MoB2 (P6/mmm): elastic constant C11 as a function of pressure

Calculations with PBEsol, performed in VASP, were used to establish at which pressure the elastic constant C11 of MoB2 (P6/mmm) came to 728.21 GPa within a tolerance of 6.00 GPa. Only the settings 0, 5, 10, 15 and 20 GPa were accessible to the calculations.

At 0 GPa, the initial calculation yielded 609.81 GPa. Because the opening run sat at an extreme of the range and its result fell short of the target, the search continued from the one side left open. Setting 10 GPa was tried next and yielded 667.84 GPa. A straight line through the last two results reached the target at about 20.4 GPa. The nearest available setting was 20 GPa, which gave 725.05 GPa. As this was within the tolerance, the search stopped at that point.